### Selecting a crystal from crystals that contain caesium by its volume per atom

Among 14 crystals that contain caesium, we seek one whose volume per atom equals 50.43 Å³ within 1.00 Å³, evaluating the candidates one after another with SevenNet-l3i5 in SevenNet. Each candidate's mean atomic mass, already known, appears in the table below.

```
candidate           mean atomic mass (u)
Cs4NbGaBr12 (R-3m)                    92
Cs4KF5 (C2/m)                         67
CsKSiF6 (F-43m)                       35
Cs2CuF4 (I4/mmm)                      58
CsAg3O2 (P-3m1)                       81
CsGaTeSe (Pmm2)                      102
CsLiTa2O6 (P4/mmm)                    60
CsLuBr2Cl2 (R3m)                      90
CsLiTa2O6 (R3m)                       60
Cs3CuS (P6_3/mmc)                     99
CsI (CsCl type)                      130
Cs2HgPBr6 (P4/mmm)                    98
CsRb2ScF6 (I4/m)                      46
Cs2NaCoF6 (R-3m)                      46
```

Among crystals that contain caesium, a higher mean atomic mass has mostly gone with a larger volume per atom in earlier results, which helped direct the search. For the first candidate, Cs2HgPBr6, the calculation gives 34.55 Å³. With the result too low, the search moves to CsI, whose mean atomic mass of 130 u is higher, and obtains 50.97 Å³. The search thus ends with this crystal as the one that was sought.